A crystal with a band gap of 1.2 eV within 0.1 eV is sought among 11 crystals of space group Pmn2_1 that contain sulfur. The calculations, performed one candidate at a time, employ GLLB-SC in GPAW. The crystal structures entering these calculations had been optimized with PBEsol. Known values of mean atomic mass for the candidates are given below.

```
candidate,mean atomic mass (u)
LiGaS2,35
ZnCu2SiS4,44
CdHgS2,94
AlCd2AgS4,61
GePbSeS,98
FeSeS,56
Zn2SeS,60
ZnHgS2,83
Ga2SeS,63
MgZn3S4,44
CdPbS2,96
```

Earlier results for crystals of space group Pmn2_1 that contain sulfur show that those with a higher mean atomic mass mostly have a smaller band gap. This tendency guides the choice of candidates. The initial candidate, GePbSeS, returns a band gap of 0.8 eV. The value lies below the target. The next candidate, CdHgS2, has a lower mean atomic mass of 94 u and gives 1.1 eV. Accordingly, this is the crystal in question, and the search ends here.